We searched 11 crystals that contain germanium for a crystal whose band gap equals 1.323 eV to within 0.060 eV, calculating one candidate at a time with HSE06 in VASP 6.6.1. The geometries used here were taken from earlier relaxations with rev-vdW-DF2. The mean atomic mass was already known for every candidate and is listed below.

```
candidate	mean atomic mass (u)
GeC (P-6m2)	42.32
Ge2Sn2TeSeS2 (Pm)	81.67
GeSnO2 (P4/nmm)	55.83
GeSnS3 (P2_1/c)	57.50
ScGeSbTe4 (R3m)	107.11
Lu2Ge2O5 (P-3m1)	63.91
GeF2 (Pnma)	36.88
GeBi3SbTe7 (P3m1)	142.88
Sc2Ge2Se2S3 (P3m1)	54.37
Ge3SnAsS2Cl (Pm)	63.89
GeSnSe2 (Pmn2_1)	87.32
```

Candidates were selected using the trend found earlier for crystals that contain germanium: a higher mean atomic mass mostly came with a smaller band gap.

A first calculation for GeSnO2 yielded a band gap of 0.931 eV. The result was too low, so a crystal with a lower mean atomic mass was chosen next: GeC, with a mean atomic mass of 42.32 u. It gave 2.165 eV. A straight line through the last two results placed the target at a mean atomic mass of about 51.54 u. Of the remaining candidates, Sc2Ge2Se2S3 came closest (54.37 u) and gave 1.316 eV. This crystal met the requirement, and the search ended after three runs.